We now ask at which biaxial strain in the (001) plane the minimum direct gap of ZnAl2P2I2 (C2) reaches 1.502 eV, to within 0.020 eV, and we answer this with calculations using PW91 in GPAW 26.7.0. All crystal structures had first been relaxed with PBE, and the calculations were then carried out on those structures. Here the choice is limited: a run can be performed at -2, -1, 0, +1 and +2 %, and at no other setting.

Our first run is made at 0 % and returns 1.590 eV.

We are above the target and need a second point to see which way to go. At −2 % the calculation gives 1.748 eV.

The straight line through the two most recent runs crosses the target at about +1.1 %. Taking the closest available setting, +1 %, we find 1.512 eV.

This meets the target of 1.502 eV within the tolerance, which brings the search to an end.